## Selecting from crystals that contain germanium by minimum direct gap

Goal: among 10 crystals that contain germanium, find one with a minimum direct gap of 0.90 eV within 0.04 eV. Each candidate is calculated in turn with MS2 using GPAW. Before the calculations, each structure was relaxed with rev-vdW-DF2. Already known for every candidate is its mean atomic mass, given here.

| candidate | structure | mean atomic mass (u) |
|---|---|---|
| Ge2Sb2Te5 | P-3m1 | 114.09 |
| MgGeSn2O4 | Cm | 49.79 |
| Ge2SeS | P2_1/m | 64.07 |
| Sc2Ge2Te5 | P-3m1 | 97.02 |
| GeBi4Te7 | P-3m1 | 150.15 |
| GeS | R3m | 52.34 |
| Sc4GeTe7 | P-3m1 | 95.47 |
| GeSnS2 | Pmc2_1 | 63.86 |
| Ge4TeSeS2 | Pm | 70.15 |
| GeSnSb4Te8 | P2/m | 121.37 |

Among crystals that contain germanium, earlier results show that a higher mean atomic mass mostly goes with a smaller minimum direct gap, and the choice follows this. For Ge2SeS, the first candidate, the minimum direct gap is 1.23 eV. Above target, so the search moves to a higher mean atomic mass: Sc4GeTe7 at 95.47 u gives 1.17 eV. With the value too high, Ge2Sb2Te5 is tried next for its higher mean atomic mass of 114.09 u. Result: 0.25 eV. Linear estimate: a mean atomic mass near 100.93 u. The closest remaining candidate is Sc2Ge2Te5 at 97.02 u, which yields 0.75 eV. Outcome: no crystal found. The results and the guiding rule point to a mean atomic mass between 95.47 u and 97.02 u for the wanted crystal, with 0.90 eV as the aim, yet no untried candidate lies in that interval. Runs made: four runs. Closest result: 0.75 eV, for Sc2Ge2Te5.